Which share of Sn replaced by Si brings the volume per atom of Sn (diamond) to a set value

The question is which share of Sn replaced by Si gives Sn (diamond) a volume per atom of 34.665 Å³, to within 0.600 Å³, and it is answered by GFN1-xTB calculations in tblite. Here the available settings are 0, 37.5, 50 and 87.5 %, and results exist for no others.

The first run, at 50 %, gives 27.446 Å³. Since the result is too low and a single point gives no direction, a second run at 37.5 % is needed. It yields 28.930 Å³. We are closer but not yet there, so the next run goes further, to 0 %, and gives 34.430 Å³. This meets the target of 34.665 Å³ within the tolerance, which ends the search.